### ZrTe (WC type): uniaxial stress against strain along [0001] under uniaxial stress

Which strain along [0001] under uniaxial stress gives ZrTe (WC type) a uniaxial stress of -3.5 GPa, within 0.3 GPa? This is found by calculation, with r2SCAN in GPAW. The available settings are -2.4, -1.2, +1.2 and +2.4 %, and no others.

The search begins at -1.2 %, which gives -1.6 GPa. The value so far is too high. Since more stretching needs more tensile stress, the next setting is -2.4 %, on the side this points to. It gives -3.4 GPa. This lies close enough to the target of -3.5 GPa, and the search stops after two runs.